**Reaching a wanted band gap in HfGeO4 (I4_1/a) by adjusting the biaxial strain in the (001) plane**

The question for HfGeO4 (I4_1/a) is this: at which biaxial strain in the (001) plane does its band gap come to 3.70 eV, within 0.04 eV? Calculations with PBEsol in GPAW 26.7.0 will tell us. We should keep in mind that runs are possible only at -3, -1.5, 0, +1.5 and +3 %.

The first run, at 0 %, gives 4.22 eV. This is too high, and a single run does not tell us which way to move, so we make a second run at −3 %. It gives 4.52 eV.

The direction was wrong, so we move to the other side, to +3 %, and find 3.70 eV. Since this is within the tolerance of the target, the search ends at this point.